We require a crystal, from 17 sheets that contain tellurium, whose interlayer binding energy is 0.265 J/m² (tolerance 0.010 J/m²). Each candidate is calculated in turn with VASP at the PBE+D3(BJ) level.

The layer spacing of each candidate is known from earlier calculations and is listed below.

\begin{tabular}{lrr}
\hline
candidate & form & layer spacing (Å) \\
\hline
Sc2Te2Se & parallel, Te over Sc & 9.8597 \\
ZrTe2 & parallel, Te over Zr & 6.8872 \\
MoTe2 & turned 180°, Te over Mo & 6.8553 \\
Sb2Te2Se & turned 180°, Se over Te & 10.9077 \\
GaSbTeSe2 & parallel, Se over Se & 9.4572 \\
BiSbTeSe2 & turned 180°, Se over Te & 9.8213 \\
GaTe & parallel, Te over Ga & 8.2860 \\
WTeSe & parallel, Te over Se & 7.3075 \\
InBiTe2Se & parallel, Te over In & 9.9098 \\
ScBiTeSe2 & turned 180°, Te over Sc & 9.7859 \\
InSbTeSe2 & parallel, Te over Se & 10.3829 \\
MoTeS & parallel, S over Te & 7.0702 \\
Bi2TeSe2 & turned 180°, Se over Se & 10.8469 \\
Ce2TeI2 & parallel, I over Te & 10.9242 \\
PtTe2 & parallel, Te over a deeper Te & 5.1870 \\
ScSbTeSe2 & parallel, Te over Se & 10.3959 \\
BiSbTe2Se & turned 180°, Te over Sb & 10.0515 \\
\hline
\end{tabular}

The selection draws on earlier results for sheets that contain tellurium, in which a larger layer spacing has mostly been accompanied by a lower interlayer binding energy.

Starting with Sc2Te2Se, the interlayer binding energy comes out at 0.355 J/m².

The value exceeds the target. We therefore moved to Ce2TeI2, whose layer spacing is larger at 10.9242 Å, and obtained 0.267 J/m².

That matches the target of 0.265 J/m², so this is the crystal being looked for.